We need the share of N replaced by P that brings the lattice parameter a of BN (Fmm2) to 2.70 Å, within 0.04 Å. Runs are made with rev-vdW-DF2 in Quantum ESPRESSO 7.5. We can run at 0, 25, 50, 75 and 100 % and at no other setting.

Run 1 at 75 % gives 3.06 Å. The value is above target. To find the direction, we run at 100 %. Result: 3.22 Å. A linear estimate puts the target near 19 %. The run at 25 %, the nearest available, gives 2.70 Å. The target was 2.70 Å. This result is within the tolerance, so the search stops.